# Finding the share of In replaced by Ga that gives InSb (zinc blende) the wanted lattice parameter a

The target was a lattice parameter a of 6.186 Å for InSb (zinc blende), with a tolerance of 0.020 Å, and the setting to find was the share of In replaced by Ga. All runs used r2SCAN in the unnamed plane-wave code. The calculations could only be run at 0, 37.5, 62.5, 87.5 and 100 %.

Starting at 37.5 %, I got 6.404 Å. Too high, and one point was not enough to know the direction. A second run at 0 % gave 6.558 Å. From a linear estimate based on the last two runs, the target lay at about 91 %. I used 87.5 %, the nearest setting available, and got 6.187 Å. The result was within the tolerance, which ended the search after three runs.